We look for a maximum zone-centre phonon frequency without LO shift of 599 cm⁻¹, within 10 cm⁻¹, among 13 crystals that contain vanadium. Each candidate is calculated separately. The method is PET-OMat-S, the program UPET. Below is the mean nearest-neighbour distance of each candidate, as found in earlier calculations.

| candidate | structure | mean nearest-neighbour distance (Å) |
|---|---|---|
| HfTiNbVN4 | P2/m | 2.1772 |
| Hf2Ti2VN5 | I4mm | 2.1190 |
| V8N5 | Cmmm | 2.0112 |
| TiVCrN3 | P-3m1 | 2.0645 |
| Ti2V2Si3Ge | Pmmm | 2.5479 |
| VIrSi | half-Heusler | 2.4899 |
| Zr2VCN2 | P-3m1 | 2.2279 |
| ZrHfV2N4 | Cmmm | 2.1852 |
| VInSnC | P3m1 | 2.1581 |
| Nb3VO8 | Cmmm | 2.0325 |
| Nb5VN6 | P-6m2 | 2.1946 |
| TiVSi4 | P2_1/m | 2.4775 |
| VN | WC type | 2.0632 |

Among crystals that contain vanadium, a larger mean nearest-neighbour distance mostly goes with a lower maximum zone-centre phonon frequency without LO shift. Earlier results show this. It guides our choice.

The first candidate is VInSnC. Its maximum zone-centre phonon frequency without LO shift comes out as 806 cm⁻¹. This lies above the target. So we move to a larger mean nearest-neighbour distance. TiVSi4 has 2.4775 Å and gives 447 cm⁻¹. This is too low. So we pick a crystal with a smaller mean nearest-neighbour distance: Nb5VN6, with 2.1946 Å. It gives 650 cm⁻¹. Linear estimate puts the mean nearest-neighbour distance at about 2.2657 Å, so Zr2VCN2 (2.2279 Å) is next. It gives 599 cm⁻¹. This crystal meets the target of 599 cm⁻¹. The search ends after four runs.